Which of these 9 crystals that contain zinc has a minimum direct gap of 2.962 eV, within 0.030 eV? We calculate the minimum direct gap with PBE in GPAW 26.7.0, one candidate at a time. Before starting, it helps to look at what is already known. The formation energy of each candidate has been calculated before and is given below.

\begin{tabular}{lrr}
\hline
candidate & structure & formation energy (eV/atom) \\
\hline
ZnAs & Pbca & -0.1257 \\
CdZnS2 & P3m1 & -0.7109 \\
ZnCdSi2O6 & R3 & -1.9901 \\
ZnCd3S4 & Cm & -0.6860 \\
ZnCdSn2O6 & Cm & -1.4125 \\
Zn2CdTe3 & Imm2 & -0.4613 \\
Zn5HgTe6 & P3m1 & -0.4033 \\
Zn2CdSnO4 & P1 & -1.1516 \\
K4ZnSbAs & R3m & -0.4493 \\
\hline
\end{tabular}

We can use what is known about crystals that contain zinc. In earlier results, those with a higher formation energy mostly had a smaller minimum direct gap, and we choose the next candidate accordingly.

1. We begin with Zn2CdTe3, which gives 0.831 eV.
2. We fell short, so next comes ZnCdSi2O6, whose formation energy of −1.9901 eV/atom is lower. Its result is 2.943 eV.

This crystal is the one we were looking for, since its result lies within the tolerance of the target.